Matching the minimum direct gap to a target across crystals of space group I4/mmm that contain oxygen

The goal is a minimum direct gap of 1.3 eV, to within 0.1 eV, among 12 crystals of space group I4/mmm that contain oxygen. Candidates are calculated one after another with PBEsol in FLEUR. All crystal structures had been relaxed with HSE06 before these calculations.

The mean atomic mass of each candidate, known beforehand, is listed below.

```
candidate	mean atomic mass (u)
Sr2SnO4	51
Ca2SnO4	38
Sr2PbO4	64
Ba2ZrO4	61
Ca2HfO4	46
Ca2SiO4	25
ZrPb2O4	81
Sr2SiO4	38
Ca4Bi2O	85
Ca2PbO4	50
Ca2ZrO4	34
Bi2SeO2	106
```

Guide for the choice: in earlier results for crystals of space group I4/mmm that contain oxygen, the minimum direct gap was mostly smaller where the mean atomic mass was higher.

The calculation for Ca2SiO4, the first candidate, yields 5.0 eV. Since that is too high, Bi2SeO2, with a higher mean atomic mass of 106 u, is next. Result: 1.4 eV. This is the crystal that was looked for. Total: two runs.